Question: at which biaxial strain in the (110) plane does the strain normal to the plane of HfSiO4 (I4_1/amd) reach -2.24 %, within 0.20 %? Calculations with SevenNet-l3i5 in SevenNet answer it. The only available settings are -2, -1, +1 and +2 %.

A first run at -2 % yields 2.44 %.

The current result is too high. This points to -1 %, because a crystal that is stretched in a plane usually gets thinner across it, and the run at -1 % gives 1.21 %.

Drawing a straight line through the last two results puts the target near +1.8 %. The closest available setting is +2 %, which gives -2.35 %.

With this result inside the tolerance, the search is complete.